**The band gap of Ge2TeS (Cm) as a function of thickness of a film with (010) faces**

At which thickness of a film with (010) faces does the band gap of Ge2TeS (Cm) reach 0.953 eV, within 0.010 eV? I answer this question with calculations using PBE in Quantum ESPRESSO. The available data are limited to the settings 4, 8.1, 12.1 and 16.1 Å.

At 16.1 Å, the starting point, the result is 0.861 eV. I began at one end of the range of settings, and the result there was too low. All remaining candidates lie on the opposite side, so the second run uses 12.1 Å. It gives 0.925 eV.

The direction was right, the distance too small. Going on to 4 Å, I find 1.057 eV. The target thus lies between the results at 4 Å and 12.1 Å, so I tried 8.1 Å, which lies between them. It gives 0.951 eV. This lies within the tolerance of the target, so I end the search here, after four runs.

The following table gathers the runs described above in the order in which they were made.

```
thickness (Å)  band gap (eV)
16.1                   0.861
12.1                   0.925
4                      1.057
8.1                    0.951
```